We want the pressure at which AlGaIn2S6 (P-6m2) has a volume per atom of 20.381 Å³, to within 0.030 Å³. To find it we run PET-MAD-S 1.6+D3(BJ) in UPET 0.3.1 at several settings. Runs are possible only at 0, 1, 2 and 3 GPa.

At 0 GPa the result is 20.634 Å³.
Our last value was too high, and since pressure lowers the volume per atom, we know where to look next. The run at 2 GPa gives 20.181 Å³.
Drawing a straight line through the last two points puts the target near 1.1 GPa. So we go to 1 GPa, which gives 20.401 Å³.
That is within the tolerance, so the search ends here.